## Finding a crystal with the required band gap among crystals that contain germanium

We seek, among 9 crystals that contain germanium, one with a band gap of 1.5 eV (tolerance 0.2 eV). Candidates are calculated one by one with PBEsol in VASP 6.6.1. Before these calculations, the structures were relaxed with PBE.

The table gives the known mean atomic mass of each candidate.

\begin{tabular}{lrr}
\hline
candidate & structure & mean atomic mass (u) \\
\hline
Ni2Ge & Pnma & 63 \\
Hf2GeO6 & C222 & 58 \\
SiGeO4 & P6\_3mc & 27 \\
GeO2 & Pbcn & 35 \\
TaSi2Ge2C & P3m1 & 66 \\
MoGe & P2\_13 & 84 \\
GeSnO4 & P2\_1/c & 43 \\
InCuGeS4 & I-4 & 54 \\
Re2SiGe & P2\_1 & 118 \\
\hline
\end{tabular}

Among crystals that contain germanium, a higher mean atomic mass has mostly gone with a smaller band gap in earlier results, and we use this to choose.

1. First, TaSi2Ge2C: 0.0 eV.
2. The result is too low, so a crystal with a lower mean atomic mass comes next: GeSnO4, with a mean atomic mass of 43 u. It gives 0.7 eV.
3. Since the value falls short of the target, we choose a lower mean atomic mass: SiGeO4 (27 u), which gives 3.8 eV.
4. A linear estimate from the last two results gives a mean atomic mass of roughly 39 u. The closest remaining candidate is GeO2, at 35 u, which gives 1.4 eV.

This crystal therefore meets the requirement, which ends the search.